### Adjusting biaxial strain in its plane to reach a set mean nearest-neighbour distance in WMoSe4 (single layer)

For WMoSe4 (single layer), the biaxial strain in its plane was sought at which the mean nearest-neighbour distance equalled 2.5243 Å to within 0.0020 Å. The runs used GFN1-xTB in tblite. Runs were possible only at the following settings: -2.4, -1.2, 0, +1.2 and +2.4 %.

A first calculation was made at 0 %. The result was 2.5331 Å. The run left the value too high. As stretching a crystal usually moves its atoms apart, the setting was moved to -1.2 %, and the result was 2.5253 Å. The result lay close enough to the target of 2.5243 Å, so the search stopped here.